At which pressure does Cu3AgO2 (R-3m) attain a lattice parameter c of 8.885 Å (tolerance 0.009 Å)? This is addressed with vdW-DF-cx calculations performed in SIESTA. Calculations are available only at the following settings: 0, 4, 8 and 16 GPa.

An initial run at 8 GPa gives 9.023 Å. This is above the target. A second run at 16 GPa establishes the direction and gives 9.077 Å. The change was in the wrong direction. Reversing to 4 GPa gives 8.964 Å. A straight line through the last two runs reaches the target at about -4.4 GPa. The nearest available setting, 0 GPa, gives 8.888 Å. This agrees with the target within the tolerance. The search ends after four runs.

The runs, in chronological order, are summarized in the following table.

```
pressure (GPa)  c (Å)
8               9.023
16              9.077
4               8.964
0               8.888
```